## Searching crystals of three elements for a target effective hole mass

Which of 10 crystals of three elements has an effective hole mass of 0.702 mₑ, within 0.050 mₑ? We answer this by calculating one candidate at a time with PBE+D3 in CP2K.

The table below lists the band gap of each candidate, known from earlier calculations.

| candidate | band gap (eV) |
|---|---|
| CdHgBr4 (P-4m2) | 1.736 |
| Ga2AsP (R3m) | 0.775 |
| Li2CdCl4 (spinel) | 3.670 |
| TeSO6 (R-3) | 0.882 |
| MgZnBr4 (Cmmm) | 1.883 |
| MgZn3S4 (Cm) | 2.300 |
| ZnCd4Se5 (Imm2) | 0.608 |
| SiGeO4 (Cmmm) | 2.531 |
| ZnSiN2 (R3m) | 0.787 |
| Ga6AsP5 (P3m1) | 1.133 |

Previous results for crystals of three elements suggest a rule we can use here: a larger band gap mostly comes with a larger effective hole mass. We pick candidates accordingly.

Run 1: Ga2AsP, which gives 0.121 mₑ. The value falls short of the target. A candidate with a larger band gap is CdHgBr4 (1.736 eV), and its result is 0.832 mₑ. The result is above the target. We therefore choose a candidate with a smaller band gap, namely Ga6AsP5 (1.133 eV), and obtain 0.203 mₑ. The search ends here without a match. The results so far and the rule that guided the search indicate that the wanted crystal should have a band gap between 1.133 eV and 1.736 eV, but none of the untried candidates falls in that range. The closest result came from CdHgBr4, with 0.832 mₑ. In all, three runs were made.